Out of 11 films with (010) faces, one with an electron affinity of 2.09 eV is wanted, within 0.10 eV. The electron affinity of each candidate is calculated separately, with PBE in GPAW. Before these calculations, the structures were relaxed with PBEsol.

Previous calculations provide the band gap for all candidates, summarised here.

<table>
<tr><th>candidate</th><th>crystal structure</th><th>film</th><th>band gap (eV)</th></tr>
<tr><td>ScAlIn2N4(010)</td><td>–</td><td>9 Å, Al at the surface</td><td>0.81</td></tr>
<tr><td>AlB3PN3(010)</td><td>Cm</td><td>7.0 Å</td><td>0.89</td></tr>
<tr><td>Al2GaInP4(010)</td><td>Cm</td><td>3.9 Å</td><td>2.04</td></tr>
<tr><td>ZrHfO4(010)</td><td>Pmmn</td><td>5.4 Å</td><td>2.49</td></tr>
<tr><td>BaH2(010)</td><td>Pnma</td><td>8.2 Å</td><td>2.62</td></tr>
<tr><td>Li2AgCl3(010)</td><td>Immm</td><td>10.5 Å</td><td>3.00</td></tr>
<tr><td>Si2GeN4(010)</td><td>P2_1/m</td><td>4.5 Å</td><td>0.73</td></tr>
<tr><td>Si4Ge3SnC2(010)</td><td>Cm</td><td>3.6 Å</td><td>0.86</td></tr>
<tr><td>Sn2TeS(010)</td><td>Cm</td><td>8.5 Å</td><td>0.69</td></tr>
<tr><td>AlGa2AsP2(010)</td><td>Cm</td><td>5.9 Å</td><td>0.35</td></tr>
<tr><td>Si5Ge(010)</td><td>Imm2</td><td>5.8 Å, H-capped</td><td>1.47</td></tr>
</table>

For films with (010) faces, earlier results indicate that the electron affinity is mostly smaller where the band gap is larger. The choice of candidates follows this trend.

First, AlB3PN3(010) is calculated, giving 4.14 eV. That is too high. A candidate with a larger band gap is needed, so ZrHfO4(010) (2.49 eV) comes next and gives 2.13 eV. This crystal meets the requirement, and the search ends here.